At which share of Ni replaced by Cu does the volume per atom of Ni (fcc) reach 11.8 Å³, within 0.1 Å³? We answer this with PET-OMat-S calculations in UPET. Runs can be performed at 0, 25, 50, 75 and 100 %, but not at any intermediate setting.

At 0 %, the first result is 10.8 Å³. Our first choice was an extreme setting, and its result was too low. All remaining candidates therefore lie on one side, and 50 % comes next, with a result of 11.2 Å³. Going further in the same direction, to 100 %, yields 11.8 Å³. That result meets the target of 11.8 Å³ within the tolerance, and we stop after three runs.